Goal: find the pressure that brings the lattice parameter c of CdCuS2 (P-4m2) to 5.50 Å, give or take 0.03 Å. Method: MACE-MPA-0, code: MACE 0.3.16. Calculations can be done at 0, 2, 4 and 6 GPa, and at no other setting.

At 0 GPa the result is 5.59 Å. The current result is too high. It helps to recall that pressure usually shortens the lattice parameters. Following that, we moved to 4 GPa, with a result of 5.28 Å. A linear estimate from the last two runs points to about 1.2 GPa. We run at the closest available setting, 2 GPa, and get 5.45 Å. The search ends without a match. The target of 5.50 Å lies between the results for 0 GPa and 2 GPa, which are neighbouring settings, but neither result is within the tolerance. The closer one is 2 GPa, with 5.45 Å. A straight line between the two results reaches the target at about 1.3 GPa.